In this example we have 9 crystals of space group Pm-3m that contain selenium and want to find one whose Young's modulus is 73.58 GPa, within 1.00 GPa. The Young's modulus is calculated for one candidate at a time, using PET-OMAD-S in UPET 0.3.1. The mean nearest-neighbour distance of each candidate is already known from earlier calculations, and the table below lists it.

```
candidate,mean nearest-neighbour distance (Å)
Ba3PbSe4,3.2302
Sr3PbSe4,3.0884
Sc4Se3S,2.6700
CaPb3Se4,3.0294
Pb4Te3Se,3.1854
Cd3PbSe4,2.8779
Te5Se3,3.0148
Ca3PbSe4,2.9710
Mg3PbSe4,2.8362
```

We can let earlier results guide the search. Among crystals of space group Pm-3m that contain selenium, those with a larger mean nearest-neighbour distance have mostly shown a lower Young's modulus.

A first calculation for Mg3PbSe4 gives 81.61 GPa. Since the result is too high, the next candidate should have a larger mean nearest-neighbour distance. Cd3PbSe4, at 2.8779 Å, gives 72.58 GPa. So this is the crystal we were looking for, with a result close enough to 73.58 GPa. The search took two runs.